# Band gap of CsPbBr3 (cubic perovskite) as a function of uniaxial strain along z

Which uniaxial strain along z brings the band gap of CsPbBr3 (cubic perovskite) to 1.30 eV, within 0.01 eV? PBEsol calculations in the unnamed code are made at several settings to find out. Runs are available only at -3, -2.4, -1.8, -1.2, -0.6 and 0 %.

The search starts at 0 %, which gives 1.43 eV. With the extreme setting, the first result was too high. The search therefore continued on the one remaining side with -1.2 %, which gave 1.35 eV. A straight line through the last two runs reaches the target at about -1.95 %. The nearest available setting, -1.8 %, gives 1.30 eV. This meets the target of 1.30 eV within the tolerance, and the search stops after three runs.